### The minimum direct gap of WMo3S8 (single layer) as a function of biaxial strain in its plane, with a search for a target value

The question is which biaxial strain in its plane brings the minimum direct gap of WMo3S8 (single layer) to 1.40 eV within 0.02 eV. I calculate this with PBEsol in PySCF. All structures come from an earlier relaxation with PBE. Runs were possible only at 0, +0.8, +1.6 and +3.2 %, so the answer is limited to these settings.

The first run, at 0 %, gives 1.72 eV.

At the extreme setting used first, the computed value is too high. The remaining settings lie on a single side, and +1.6 % is taken next. It gives 1.56 eV.

A straight line through the last two runs reaches the target at about +3.20 %. The nearest available setting is +3.2 %, which gives 1.41 eV.

This falls within the tolerance, so I ended the search.

For reference, here are all of these runs in the order in which I carried them out.

```
strain (%)  minimum direct gap (eV)
0                              1.72
1.6                            1.56
3.2                            1.41
```